The aim here is to find the pressure at which KTi2BiO6 (Fm-3m) has a minimum direct gap of 2.30 eV, to within 0.01 eV, using r2SCAN in the unnamed code. The calculations are limited to a fixed set of settings, namely 0, 2, 4, 6 and 8 GPa.

The first run, at 0 GPa, gives 2.17 eV.

With the first run already at an end of the range and its value too low, there was just one direction left to go. Moving that way to 4 GPa gave 2.26 eV.

A linear estimate from the last two results puts the target near 5.8 GPa. We therefore run at 6 GPa, the closest available setting, and obtain 2.30 eV.

The result falls within the tolerance, which completes the search in three runs.